Calculations with PET-MAD-S 1.6 in UPET 0.3.1 were run on one candidate at a time to find which of 9 crystals that contain nitrogen had an elastic constant C33 of 527 GPa, within 10 GPa.

The following values of volume per atom, one per candidate, came from earlier calculations.

```
candidate   structure  volume per atom (Å³)
Ga6SbAs3N2       P3m1                 19.66
Co2NCl          P-4m2                 12.41
Nb6CN2           P312                 13.71
ZrBN2Cl         I-4m2                 13.84
YAl2GaN4        P-42m                 12.41
In2BAs2N         P3m1                 18.85
Ti2N2O         I4/mmm                 14.15
Nb2W2CN          P4mm                 12.77
Zr2TaNbN4       P-6m2                 11.26
```

For crystals that contain nitrogen, earlier results indicated that elastic constant C33 mostly fell as volume per atom rose, with a larger volume per atom giving a lower elastic constant C33. Candidates were chosen accordingly.

1. For the first candidate, Nb2W2CN, the calculated elastic constant C33 was 484 GPa.
2. The value was too low. The search moved to a smaller volume per atom with Zr2TaNbN4 (11.26 Å³), which gave 534 GPa.

This crystal was accepted as the one sought, which ended the search.